A search over crystals of space group Fm-3m for a chosen formation energy

Here the question is which crystal among 11 crystals of space group Fm-3m reaches a formation energy of -2.771 eV/atom, within 0.100 eV/atom. We calculate the formation energy candidate by candidate with r2SCAN in the unnamed code.

Before starting, we gather the mean nearest-neighbour distance of each candidate from earlier calculations in the following table.

```
candidate  mean nearest-neighbour distance (Å)
La2AlBiO6                                2.106
AlPd7                                    2.750
Cs2AlCuI6                                3.069
Ba2NaRuO6                                2.123
Na3CeF6                                  2.383
Ca2MgTeO6                                2.076
K2SiF6                                   1.954
LaMg3                                    3.248
Y2Sc6CN                                  2.512
InPt7                                    2.811
In2SiF6                                  1.991
```

For crystals of space group Fm-3m, earlier results suggest that a larger mean nearest-neighbour distance mostly goes with a higher formation energy. This trend helps us decide which candidate to try next.

We start with K2SiF6, whose formation energy comes out as -3.417 eV/atom.

Since we are below the target, the next candidate should have a larger mean nearest-neighbour distance. We choose Ba2NaRuO6, whose mean nearest-neighbour distance is 2.123 Å, and get -2.035 eV/atom.

From the last two results, a linear estimate gives a mean nearest-neighbour distance of roughly 2.033 Å. Among the candidates left, In2SiF6 is nearest with 1.991 Å. The result is -2.735 eV/atom.

This matches the target of -2.771 eV/atom, so the search stops after three runs.